Which biaxial strain in the (001) plane brings the band gap of SrLuCuS3 (Cmcm) to 1.504 eV, give or take 0.008 eV? Runs with r2SCAN in VASP settle it. The available runs cover -1.5, 0, +1.5 and +3 % and nothing in between.

Starting from 0 %, the calculation gives 1.568 eV.
The result lies above the target, and one run cannot tell whether to raise or lower the setting. A second run at -1.5 % probes this and gives 1.506 eV.
The value meets the target of 1.504 eV within the tolerance. The search is complete after two runs.